### The share of Y replaced by Al at which YF3 (ReO3 type) reaches a target effective electron mass

The aim of this experiment is to find the share of Y replaced by Al at which YF3 (ReO3 type) has an effective electron mass of 0.61 mₑ, with a tolerance of 0.01 mₑ. The runs use r2SCAN in GPAW. Calculations are available only at the following settings: 0, 25, 50, 75 and 100 %.

At 0 %, the starting point, the calculation gives 0.66 mₑ.

The value obtained at the extreme setting used first is too high. This leaves only the settings on one side to be examined, beginning with 25 %, for which the calculation gives 0.63 mₑ.

The last two runs, joined by a straight line, point to roughly 42 %. The closest setting that can be used is 50 %, and it yields 0.61 mₑ.

This value satisfies the tolerance, so the protocol stops at this point.